This search looks for the biaxial strain in the (001) plane that gives ZrNbPb2O6 (P4mm) a volume per atom of 13.81 Å³, to within 0.02 Å³. Each run is a PBEsol calculation in VASP 6.6.1. Calculations are available only at -1.2, 0, +1.2 and +2.4 %.

At 0 %, the first result is 13.96 Å³. The result so far was too high. Since stretching a crystal usually gives it more volume, the next run used -1.2 %. It gave 13.82 Å³. The target is reached at -1.2 %, with 13.82 Å³.